The aim is a mean nearest-neighbour distance of 2.010 Å for Na2WSnO6 (R-3), within 0.002 Å, and the biaxial strain in the (0001) plane needed for it is determined by calculation (PBEsol, VASP 6.6.1). The runs are limited to -1.5, -0.75, 0, +0.75 and +1.5 %, and no other settings can be calculated.

A first run was made at 0 %, giving 2.018 Å.

It is known that stretching a crystal usually moves its atoms apart. As the current value is too high, −0.75 % is chosen for the next run, and a value of 2.010 Å is obtained. This agrees with the target of 2.010 Å within the tolerance. The search is therefore completed, after two runs.